### Worked example: the biaxial strain in its plane at which Sn3PbSe2S2 (single layer) reaches a given minimum direct gap

We wish to know the biaxial strain in its plane at which the minimum direct gap of Sn3PbSe2S2 (single layer) comes to 1.19 eV, give or take 0.01 eV. Calculations with PBE, carried out in GPAW, will settle the question. The crystal structures had been relaxed beforehand with PBEsol. The settings at which a run can be made are -1.5, -0.75, 0, +0.75 and +1.5 %, and none besides.

A first calculation at 0 % yields 1.16 eV.

Too low so far. To learn which way the value moves, we add a run at +0.75 %, which yields 1.19 eV.

This meets the target of 1.19 eV within the tolerance, and the search ends after two runs.